## Biaxial strain in the (0001) plane as a control on the density of Cd5Te2Se2S (R3m)

Calculations with PET-OMat-S in UPET are used to determine the biaxial strain in the (0001) plane at which Cd5Te2Se2S (R3m) has a density of 5.353 g/cm³, to within 0.020 g/cm³. No settings other than -4.5, -3, -1.5 and 0 % were considered in the runs.

The first run, at 0 %, gives 5.292 g/cm³.

The current value is too low, and the physics offers a clear guide here: stretching a crystal usually lowers its density. Following this, the search turns to -1.5 %, where the value is 5.389 g/cm³. The search ends without a suitable setting. The target, 5.353 g/cm³, falls between the results for -1.5 % and 0 %, two adjacent settings, and neither lies within the tolerance. The nearer result is that of -1.5 %, at 5.389 g/cm³. Interpolating linearly between them suggests the target would be reached near -0.9 %.